## Finding the share of Cd replaced by Zn that gives Ga2Cd3GeO8 (Cm) a chosen lattice parameter b

To find the share of Cd replaced by Zn for which the lattice parameter b of Ga2Cd3GeO8 (Cm) is 3.198 Å (within 0.002 Å), I ran a series of PBE calculations in VASP. Only 0, 33.3, 66.7 and 100 % can be used as settings.

A first run at 0 % results in 3.291 Å.
First run: an extreme setting, and the value is too high. There is nothing further out in that direction, so the search moves the other way. 33.3 % gives 3.281 Å.
That moved the result toward the target without reaching it, so the next run was further along, at 100 %. It yields 3.193 Å.
Since the results at 33.3 % and 100 % bracket the target, the next run was at 66.7 %, between the two. It yields 3.199 Å.
With 3.199 Å at 66.7 %, the target is met after four runs.